Crystals that contain germanium: search for a crystal with the required mean nearest-neighbour distance

Calculations with r2SCAN in GPAW 26.7.0 were run one candidate at a time to find which of 13 crystals that contain germanium gives a mean nearest-neighbour distance of 2.5062 Å within 0.0300 Å.

The mean atomic mass of each candidate was already known and is listed below.

\begin{tabular}{lrr}
\hline
candidate & structure & mean atomic mass (u) \\
\hline
TiGe & zinc blende & 60.25 \\
GeTe & P6\_3/mmc & 100.11 \\
Mg2AuGe & F-43m & 79.55 \\
V2Mo2Si5Ge3 & Amm2 & 54.34 \\
Si4GeC3 & Amm2 & 27.63 \\
Ge2SnS3 & Cm & 60.02 \\
Ge2SnTe3 & P4/mmm & 107.80 \\
GeS & zinc blende & 52.34 \\
CoSiGe & P4/nmm & 53.22 \\
CsGeI3 & Pnma & 117.25 \\
Cu2HgGeS4 & I-42m & 66.07 \\
Si5Ge & Pmma & 35.51 \\
LaFeGe3 & I4mm & 82.53 \\
\hline
\end{tabular}

The candidates were ordered using a trend found in earlier results for crystals that contain germanium: those with a higher mean atomic mass mostly had a larger mean nearest-neighbour distance.

The search started with Si4GeC3, which gave 1.9616 Å.

To bring the value up, a higher mean atomic mass was needed. Mg2AuGe, at 79.55 u, was calculated and returned 2.8908 Å.

By linear estimate, the target corresponded to a mean atomic mass of about 58.06 u. Ge2SnS3 was the closest remaining match at 60.02 u and gave 2.5251 Å.

This crystal satisfied the criterion, and the search was closed.